### How the minimum direct gap of La2TaAsO8 (Cm) responds to biaxial strain in the (001) plane

The aim is to find the biaxial strain in the (001) plane at which the minimum direct gap of La2TaAsO8 (Cm) reaches 2.957 eV, within 0.007 eV. Calculations with PBEsol in Quantum ESPRESSO answer this. Only the settings -3, -2, -1 and 0 % were available for the runs.

A first calculation at 0 % returns 2.906 eV. Since the first setting lies at one end of the range, a result that is too low leaves only one side open. The search moves to −2 %. This run gives 2.961 eV. This is close enough to the target value of 2.957 eV. The search therefore ends.